### Finding the right share of Te replaced by S for the lattice parameter b of WMoTe4 (single layer)

We looked for the share of Te replaced by S that brings the lattice parameter b of WMoTe4 (single layer) to 6.3019 Å, with a tolerance of 0.0030 Å, using PBE in VASP. The calculations could be done at 0, 25, 50, 75 and 100 % only.

The first run, at 50 %, gives 6.2937 Å. The value is below the target, but from a single run we do not know in which direction to move. A second run at 75 % gives 5.9764 Å. We went in the wrong direction there. Switching to the other side, at 25 %, gives 6.3008 Å. That is within the tolerance, so the search stops here.

All of the runs described so far are summarised in the table below, in the order in which they were made.

\begin{tabular}{lr}
\hline
share replaced (\%) & b (Å) \\
\hline
50 & 6.2937 \\
75 & 5.9764 \\
25 & 6.3008 \\
\hline
\end{tabular}